**Finding a crystal with a chosen density among crystals that contain selenium**

The task is to find, among 14 crystals that contain selenium, a crystal whose density is 5.7 g/cm³ within 0.2 g/cm³. The calculations use PET-OMat-S in UPET. They are done one candidate at a time. The table gives the known mean atomic mass of each candidate:

```
candidate      structure  mean atomic mass (u)
Pb6TeSe2S3          P2/m                135.41
Al2GaInTe3Se        Immm                 87.53
Mg2Zn2SeS3            Cm                 44.32
ZnHg2Se3              C2                117.25
Zn4Se3S            P-6m2                 66.31
Zn3Pb3TeSe3S2       P31m                103.86
Zn7CdTe4Se2S2         Pm                 81.41
BaLi2Se2          I4/mmm                 61.83
Cd2SeS            Pmn2_1                 83.96
CaY2Te3Se             Pm                 97.09
Na2SeO3             P321                 28.82
Mg4CdSe4S           Imm2                 55.76
ZnHgSeS              R3m                 94.25
Sn2Pb2Te3Se       I4/mmm                139.20
```

We know something from earlier results. In crystals that contain selenium, the density is mostly higher when the mean atomic mass is higher. The search uses this.

Starting with Mg2Zn2SeS3, we obtain 3.3 g/cm³. Too low. The next choice is CaY2Te3Se, whose mean atomic mass is higher, at 97.09 u. Its result is 4.9 g/cm³. The linear estimate from the last two results is a mean atomic mass of about 123.47 u. Among the remaining candidates, ZnHg2Se3 is nearest, with 117.25 u. The result is 7.1 g/cm³. Drawing a straight line through the last two results gives about 104.42 u for the mean atomic mass. Of those left, Zn3Pb3TeSe3S2 (103.86 u) is nearest: 5.7 g/cm³. This crystal is the one sought. The search took four runs.